## Ac4LiHgGe2 (R-3m): adjusting strain along [0001] under uniaxial stress to reach a chosen mean nearest-neighbour distance

Goal: find the strain along [0001] under uniaxial stress at which the mean nearest-neighbour distance of Ac4LiHgGe2 (R-3m) reaches 3.3591 Å, within 0.0006 Å. We run r2SCAN calculations in the unnamed code. We can run the calculations only at 0, +1, +2 and +3 %.

The run at 0 % gives 3.3715 Å. The value from the first run, at an end of the range, is too high. The search therefore continues on the remaining side with +1 %, and the result is 3.3702 Å.

The trend is right but the step too small. We push on to +3 % and obtain 3.3594 Å. That lies close enough to 3.3591 Å, and the search ends after three runs.